Exercise: at which biaxial strain in the (0001) plane does the density of states near the Fermi level of NbWTeSe3 (P3m1) reach 0.67 states/eV per atom, within 0.01 states/eV per atom? We answer this with calculations using optB88-vdW in VASP. The structures used here come from an earlier relaxation with PBE+D3(BJ). The runs can be done at 0, +0.75, +1.5 and +2.25 %. No other settings are possible.

The first run is at +0.75 %. It gives 0.63 states/eV per atom. Too low. With one point we cannot tell which way to move. So we try 0 %. The result is 0.68 states/eV per atom. The result lies within the tolerance. We are done after two runs. The exact target of 0.67 states/eV per atom would lie at about +0.150 %, by interpolation between the runs.